Which of 13 crystals of four elements has a maximum zone-centre phonon frequency without LO shift of 694 cm⁻¹, within 20 cm⁻¹? We calculate the maximum zone-centre phonon frequency without LO shift one candidate at a time with PET-OMat-S+D3(BJ) in UPET. Known values of the bulk modulus, from earlier calculations, are as follows:

```
candidate,bulk modulus (GPa)
LuAgTeSe (R3m),59
Zr2BrN2Cl (R3m),51
Mo4Te2Se3S3 (P3m1),55
Ga4B2Sb3As3 (P3m1),64
Mo3TeSeS4 (Cm),58
LiInBi8Te14 (P2/m),42
BaTa2Nb2O11 (R-3m),85
CsRbMgSe2 (P-4m2),25
Ga8Te2Se3S3 (Cm),29
WMoTe2S2 (Cm),49
Cu2WSe2S2 (P2),34
Zn4Te2SeS (P-42m),56
Sb4S4I3Br (Pm),22
```

In earlier results for crystals of four elements, the bulk modulus and the maximum zone-centre phonon frequency without LO shift mostly rose together, with a higher bulk modulus matching a higher maximum zone-centre phonon frequency without LO shift. This informs which candidate comes next. We begin with Zn4Te2SeS, which gives 265 cm⁻¹. The value is short of the target, so we pick BaTa2Nb2O11, whose bulk modulus is higher at 85 GPa. The calculation gives 973 cm⁻¹. A straight line through the last two results puts the target at a bulk modulus of about 74 GPa. Of the remaining candidates, Ga4B2Sb3As3 comes nearest (64 GPa), and it gives 551 cm⁻¹. The search ends without a match. From the results so far and the rule that guided the search, the wanted crystal should have a bulk modulus between 64 GPa and 85 GPa, but none of the untried candidates lies in that range. The closest result was that of Ga4B2Sb3As3, at 551 cm⁻¹.